## Selecting among crystals that contain cadmium by their effective electron mass

We searched 11 crystals that contain cadmium for an effective electron mass of 0.488 mₑ (within 0.010 mₑ). The effective electron mass of each candidate was computed in turn with WC in SIESTA. Each candidate's minimum direct gap is already available from earlier calculations, and we list these values here.

```
candidate           minimum direct gap (eV)
MgZnCdS3 (P3m1)                        1.79
BeCd3O4 (I-42m)                        0.43
CdPbS2 (P3m1)                          1.79
MgZnCdSe3 (P3m1)                       1.14
HfCdN2 (I4_1/amd)                      1.67
Zn3Cd2SeS4 (R3m)                       1.37
K4CdP2 (R-3m)                          1.03
Cd7Te5SeS (Cm)                         0.52
SrCdF4 (P4/mmm)                        4.22
Mg2Zn3CdSe6 (P3m1)                     1.16
MgCd2SeS2 (I-4m2)                      1.42
```

Among crystals that contain cadmium, a larger minimum direct gap has mostly gone together with a larger effective electron mass in earlier results. This trend guides which candidate we try next.

For CdPbS2, the first candidate, we obtain 0.388 mₑ.

The value lies below the target, so we move to SrCdF4, whose larger minimum direct gap of 4.22 eV should help. It gives 0.488 mₑ.

The result falls within the tolerance, so this is the crystal the search was after.